Objective: a film height of 3.126 Å ± 0.005 Å for ZrSnSe4 (single layer), reached by adjusting the biaxial strain in its plane. Method: PET-MAD-S 1.6, run in UPET. No settings other than -1.6, -0.8, 0, +0.8 and +1.6 % can be run.

The initial calculation is made at 0 % and returns 3.137 Å. Above target. A run at +0.8 % is added to determine the direction and returns 3.111 Å. Neither 0 % nor +0.8 % gives a result within tolerance, although the target of 3.126 Å lies between them and no setting exists in between. The better of the two is 0 %, at 3.137 Å. A linear estimate places the target at approximately +0.34 %.